Our goal is to find, among 10 crystals of space group C2/m, a crystal with a mean nearest-neighbour distance of 2.342 Å, to within 0.010 Å. The mean nearest-neighbour distance is calculated with rev-vdW-DF2 in CP2K, one candidate at a time.

We don't have to calculate the mean atomic mass. It is already known for all candidates:

\begin{tabular}{lr}
\hline
candidate & mean atomic mass (u) \\
\hline
Nb2Mo3 & 94.73 \\
HfSeS & 96.51 \\
ZrSeS & 67.42 \\
TaPtSe4 & 115.32 \\
TiSeS & 52.97 \\
NbS2Cl2 & 45.59 \\
ZrPtSe4 & 100.36 \\
AlCuSb4Te8 & 114.17 \\
SiGe3 & 61.49 \\
W3Si4Ge2 & 89.90 \\
\hline
\end{tabular}

Among crystals of space group C2/m, earlier results show that a higher mean atomic mass mostly comes with a larger mean nearest-neighbour distance. This guides which candidate we try next. We begin with SiGe3. The calculation gives 2.421 Å. Too high. TiSeS, whose mean atomic mass is 52.97 u, is lower in mean atomic mass and gives 2.463 Å. With TiSeS we actually got further from the target, which the rule of thumb didn't predict. Clearly the mean atomic mass doesn't decide everything. Since the value is too high, the next candidate should have a lower mean atomic mass. We choose NbS2Cl2 (45.59 u), which gives 2.348 Å. So NbS2Cl2 is our crystal, with 2.348 Å, close enough to 2.342 Å. We needed three runs.